The formation energy of crystals of space group Fm-3m: locating a target value

The task is to find, among 13 crystals of space group Fm-3m, a crystal whose formation energy is -0.4557 eV/atom. A deviation of 0.1000 eV/atom is allowed. The calculations use r2SCAN in GPAW 26.7.0, one crystal after another.

Each candidate's mean nearest-neighbour distance is known from earlier calculations and is shown in the table.

| candidate | mean nearest-neighbour distance (Å) |
|---|---|
| TiVF6 | 1.912 |
| Ag2SnBr6 | 2.817 |
| Na3ScF6 | 2.198 |
| Rb2SnBr6 | 2.884 |
| Ba2MgWSe6 | 2.738 |
| In3Sn | 3.259 |
| CaSiF6 | 1.768 |
| RbK2BiCl6 | 3.003 |
| Y6AlGaC2 | 2.635 |
| K3PCl6 | 2.726 |
| Cs2NaBiCl6 | 2.933 |
| Ba2ZrTiO6 | 2.187 |
| Rb3Sb | 3.826 |

What do earlier results tell us? For crystals of space group Fm-3m, the formation energy is mostly higher when the mean nearest-neighbour distance is larger. We pick candidates with this in mind.

We start with CaSiF6. The result is -3.7130 eV/atom. This is too low. So we pick a crystal with a larger mean nearest-neighbour distance: RbK2BiCl6, with 3.003 Å. It gives -1.7294 eV/atom. By a linear estimate, the target needs a mean nearest-neighbour distance of about 3.796 Å. The nearest crystal left is Rb3Sb, with 3.826 Å. Its value is -0.5021 eV/atom. This crystal is the one we were looking for.